Goal: find, among 9 crystals of space group P6_3/mmc, a crystal whose elastic constant C12 is 60 GPa give or take 3 GPa. Method: PBEsol, code: CP2K 2026.2, one crystal per run. The table below lists the volume per atom of each candidate, taken from earlier calculations.

| candidate | volume per atom (Å³) |
|---|---|
| Ta2PC | 13.2 |
| AlInS3 | 20.6 |
| SiGe | 21.9 |
| Al | 16.5 |
| Hf2SN2 | 13.8 |
| AlInTe3 | 31.8 |
| LaNbGe3 | 20.9 |
| SiSn | 27.8 |
| AlInSe3 | 24.5 |

Earlier results for crystals of space group P6_3/mmc show that those with a larger volume per atom mostly have a lower elastic constant C12. We use this to guide the choice among the candidates. First up is SiGe, with a result of 44 GPa. Since we fell short, we look for a smaller volume per atom. AlInS3, at 20.6 Å³, gives 83 GPa. From the two latest results, a straight line gives a volume per atom of roughly 21.4 Å³. Among those left, LaNbGe3 is nearest with 20.9 Å³, and its result is 63 GPa. That is within the tolerance, so this is the crystal we were looking for.